## Locating the pressure that yields the required lattice parameter a in Nb5CN4 (R-3m)

Runs with r2SCAN in the unnamed plane-wave code are used to determine the pressure at which Nb5CN4 (R-3m) has a lattice parameter a of 3.0768 Å, within 0.0030 Å. The settings open to calculation are limited to 0, 5, 10 and 20 GPa.

The initial calculation, at 0 GPa, returns 3.1367 Å. At this stage the result is too high. It is known that pressure usually shortens the lattice parameters, so the search moved to 10 GPa, which gave 3.1053 Å. A straight line through the last two runs reaches the target at about 19.1 GPa. The nearest available setting is 20 GPa, which gives 3.0774 Å. With 3.0774 Å at 20 GPa, the target of 3.0768 Å is reached. In total, three runs were made.